### Search among crystals of three elements for a target minimum direct gap

Which of 10 crystals of three elements has a minimum direct gap of 1.672 eV, within 0.100 eV? I calculated the minimum direct gap with PBE+D3(BJ) in Quantum ESPRESSO 7.5, one candidate at a time. Values of the formation energy from earlier calculations are available for all candidates. They are listed here.

\begin{tabular}{lrr}
\hline
candidate & structure & formation energy (eV/atom) \\
\hline
InAuCl4 & R-3m & -0.647 \\
ZnCd2Cl6 & C2/m & -1.211 \\
ZnHg2S3 & C2 & -0.393 \\
CaH2O2 & P-3m1 & -1.955 \\
GaInS2 & P6\_3mc & -0.634 \\
HgPbTe2 & R3m & -0.034 \\
BiTeF & P6\_3mc & -1.115 \\
ZnSn3O4 & I4mm & -1.247 \\
GeSnS4 & P2/m & -0.425 \\
B2PN & Cmm2 & -0.235 \\
\hline
\end{tabular}

I relied on a trend seen in earlier results for crystals of three elements: where the formation energy is higher, the minimum direct gap mostly falls.

A first run for GeSnS4 gives 1.049 eV. Too low, so I looked for a lower formation energy and took InAuCl4 (-0.647 eV/atom). The result is 1.643 eV. This is the crystal sought, with a value that matches 1.672 eV within the tolerance.